For ZnSiN2 (P3m1), we look for the biaxial strain in the (0001) plane that brings the mean nearest-neighbour distance to 1.8082 Å, within 0.0010 Å. Each run uses PBE in GPAW. Here the calculations cover 0, +0.75, +1.5 and +2.25 % and no other settings.

Running first at 0 %, we get 1.7950 Å. Right now we are too low. Here the physics helps: stretching a crystal usually moves its atoms apart. That points us to +0.75 %, which gives 1.8001 Å. Fitting a straight line to the last two results, we land at roughly +1.94 %. The closest setting is +2.25 %, and there we get 1.8107 Å. We now have the target between +0.75 % and +2.25 %, so the next run is at +1.5 %. It gives 1.8054 Å. Between +1.5 % and +2.25 % there is no other setting, and the target of 1.8082 Å lies between their results. Neither is within the tolerance, so we report the closer one, +2.25 %, with 1.8107 Å. Linear interpolation puts the target at about +1.90 %.